At which share of As replaced by P does HfNi4As2 (P4_2/mnm) have a lattice parameter c of 3.614 Å, to within 0.010 Å? Calculations with r2SCAN in VASP are used to answer this. Runs are possible only at the following settings: 0, 25, 50, 75 and 100 %.

At 100 %, the first result is 3.531 Å. Too low at the extreme setting means the remaining settings are all on one side. The next run uses 75 % and returns 3.570 Å. The linear estimate through the last two points is about 47 %. At 50 %, the nearest setting available, the result is 3.612 Å. The search is complete after three runs, since the value meets the tolerance.